**Screening crystals of two elements by band gap**

Task: pick out, from 15 crystals of two elements, one with a band gap of 1.774 eV (within 0.200 eV). The band gap comes from PBE0 runs in VASP 6.6.1, one crystal per run. The geometries come from an earlier relaxation with PBE+D3(BJ). The known values of mean atomic mass for the candidates are as follows.

| candidate | structure | mean atomic mass (u) |
|---|---|---|
| InSe | P6_3/mmc | 97 |
| SiO2 | I4/mcm | 20 |
| ZnO | P4_2/mnm | 41 |
| TiF4 | I4/mmm | 25 |
| ZnCl2 | P4_2/nmc | 45 |
| SnI4 | P2/c | 125 |
| ZrSe2 | CdI2 type | 83 |
| ZrCl4 | P2/c | 47 |
| Sb2S3 | P-3m1 | 68 |
| HgO | P3_221 | 108 |
| InS | P6_3/mmc | 73 |
| CdCl2 | CdI2 type | 61 |
| InTe | P-6m2 | 121 |
| Sb2S3 | R-3m | 68 |
| HgO | Pnma | 108 |

Earlier work on crystals of two elements helps here. In those crystals, the band gap mostly falls as the mean atomic mass rises. So we pick candidates accordingly.

The first candidate is ZrCl4. Its band gap comes out at 5.609 eV. A higher mean atomic mass should bring the value down. So we try HgO (P3_221), at 108 u. The result is 2.984 eV. That is too high. So we pick a crystal with a higher mean atomic mass: SnI4, whose mean atomic mass is 125 u. It gives 1.646 eV. That matches 1.774 eV. The search ends after three runs.